## Search among crystals that contain tellurium for a given density

A crystal with a density of 5.0 g/cm³ (tolerance 0.1 g/cm³) is sought among 13 crystals that contain tellurium. Each candidate is calculated in turn, using PBEsol+D3(BJ) in SIESTA.

Already available for all candidates is the mean atomic mass:

```json
[
  {"candidate": "Cd2TeSe", "structure": "Pmn2_1", "mean atomic mass (u)": 107.8},
  {"candidate": "Ca4Te3Se", "structure": "Pm-3m", "mean atomic mass (u)": 77.8},
  {"candidate": "MgCd5Te6", "structure": "Pm", "mean atomic mass (u)": 112.7},
  {"candidate": "KLaTe2", "structure": "R-3m", "mean atomic mass (u)": 108.3},
  {"candidate": "MgTe", "structure": "rock salt", "mean atomic mass (u)": 76.0},
  {"candidate": "Zn3Hg3Te5S", "structure": "P3m1", "mean atomic mass (u)": 122.3},
  {"candidate": "ZnCdTe2", "structure": "P3m1", "mean atomic mass (u)": 108.2},
  {"candidate": "Mg3BeHg3Te7", "structure": "R3m", "mean atomic mass (u)": 112.6},
  {"candidate": "Zn3HgTe2Se2", "structure": "P3m1", "mean atomic mass (u)": 101.2},
  {"candidate": "Mg4CdTeS4", "structure": "R3m", "mean atomic mass (u)": 46.5},
  {"candidate": "Mg2TeS", "structure": "P6_3mc", "mean atomic mass (u)": 52.1},
  {"candidate": "Ga2In2TeSe3", "structure": "Pm", "mean atomic mass (u)": 91.7},
  {"candidate": "Bi4AsTe4Br", "structure": "C2/m", "mean atomic mass (u)": 150.1}
]
```

In earlier results for crystals that contain tellurium, the density is mostly higher where the mean atomic mass is higher. This was taken as a guide for the search among crystals that contain tellurium.

Starting with Zn3HgTe2Se2, a density of 6.3 g/cm³ is obtained. Since the result is too high, MgTe follows, its mean atomic mass being lower at 76.0 u. It gives 5.0 g/cm³. This crystal is the one sought, and the search ends here.